I wanted to find the pressure at which Mg2TeS (P4/mmm) had a minimum direct gap of 1.332 eV, to within 0.007 eV, and ran PBE calculations in Elk to find it. All structures had been relaxed with r2SCAN first, and the calculations here were done on those. I was limited to runs at 0, 2, 4 and 8 GPa, so no intermediate settings were tried.

My first run was at 8 GPa. It gave 1.393 eV. The result from the first run, made at an end setting, was too high. Because no setting existed past that end, the search could only continue in one direction, and 2 GPa gave 1.301 eV. Drawing a straight line through the last two results put the target at roughly 4.0 GPa, so I ran the closest available setting, 4 GPa. It gave 1.336 eV. That matched the target of 1.332 eV within the tolerance, so I stopped.